The task was to find which of 10 crystals of space group P4/nmm had a bulk modulus of 93.9 GPa, within 6.0 GPa. The bulk modulus was calculated with PET-MAD-S 1.6 in UPET for one candidate at a time.

We started from the volume per atom of the candidates, which earlier calculations had already provided, as given below.

```json
[
  {"candidate": "RbAgS", "volume per atom (Å³)": 25.6},
  {"candidate": "TiNbN2", "volume per atom (Å³)": 10.2},
  {"candidate": "ZrWN", "volume per atom (Å³)": 14.2},
  {"candidate": "CaPdBN", "volume per atom (Å³)": 13.4},
  {"candidate": "ThCu2Ge2", "volume per atom (Å³)": 17.5},
  {"candidate": "WSiAs", "volume per atom (Å³)": 15.3},
  {"candidate": "WS3", "volume per atom (Å³)": 28.3},
  {"candidate": "NaCdSi", "volume per atom (Å³)": 23.1},
  {"candidate": "PdMoGe", "volume per atom (Å³)": 15.7},
  {"candidate": "ZrSiSe", "volume per atom (Å³)": 18.8}
]
```

For crystals of space group P4/nmm, earlier results had shown that the volume per atom and the bulk modulus mostly moved in opposite directions, with a larger volume per atom giving a lower bulk modulus. We relied on this when choosing.

1. RbAgS was taken first, and its bulk modulus came out at 29.0 GPa.
2. Since the value was too low, the next candidate had a smaller volume per atom. This was NaCdSi, with a volume per atom of 23.1 Å³, and it gave 24.7 GPa.
3. Against expectation from the rule of thumb, the value for NaCdSi moved away from the target, so other factors besides volume per atom played a part. The search was continued. Because the last result was too low, ThCu2Ge2, with a smaller volume per atom of 17.5 Å³, was calculated next and gave 112.4 GPa.
4. A linear estimate from the last two results placed the target near a volume per atom of 18.7 Å³. The closest remaining candidate was ZrSiSe (18.8 Å³), which gave 92.5 GPa.

With this result close enough to 93.9 GPa, the search among the crystals was complete.